## Looking for a target maximum zone-centre phonon frequency without LO shift among crystals of space group Cm

Which of these 9 crystals of space group Cm reaches a maximum zone-centre phonon frequency without LO shift of 315.6 cm⁻¹ (within 20.0 cm⁻¹)? We check one candidate after another with MACE-MPA-0 calculations in MACE 0.3.16.

The table below lists the mean nearest-neighbour distance for each candidate, as found in earlier calculations.

```json
[
  {"candidate": "AlGa2InSb4", "mean nearest-neighbour distance (Å)": 2.7008},
  {"candidate": "YAl3Ga2N6", "mean nearest-neighbour distance (Å)": 1.9357},
  {"candidate": "ScGa5N6", "mean nearest-neighbour distance (Å)": 1.9664},
  {"candidate": "TiNbVO6", "mean nearest-neighbour distance (Å)": 1.9648},
  {"candidate": "LuAlGa2O6", "mean nearest-neighbour distance (Å)": 1.8724},
  {"candidate": "Al2Ga3InP6", "mean nearest-neighbour distance (Å)": 2.3942},
  {"candidate": "Y3AlSi6N8O6", "mean nearest-neighbour distance (Å)": 1.7707},
  {"candidate": "CoNiSnS4", "mean nearest-neighbour distance (Å)": 2.2638},
  {"candidate": "Al6AsP5", "mean nearest-neighbour distance (Å)": 2.3221}
]
```

The choice is guided by a trend seen in earlier results for crystals of space group Cm: the ones with a larger mean nearest-neighbour distance mostly have a lower maximum zone-centre phonon frequency without LO shift.

We start with Y3AlSi6N8O6, which gives 1083.4 cm⁻¹. That is too high. The next candidate, AlGa2InSb4, has a larger mean nearest-neighbour distance (2.7008 Å) and gives 284.6 cm⁻¹. The result is below the target, so we move to a smaller mean nearest-neighbour distance and try Al2Ga3InP6, at 2.3942 Å. It gives 428.4 cm⁻¹. The search ends here. From the numbers so far and the rule guiding the search, the crystal we want needs a mean nearest-neighbour distance somewhere between 2.3942 Å and 2.7008 Å. None of the candidates still untested falls in that range, so we are stopping. The best we saw was AlGa2InSb4, with 284.6 cm⁻¹.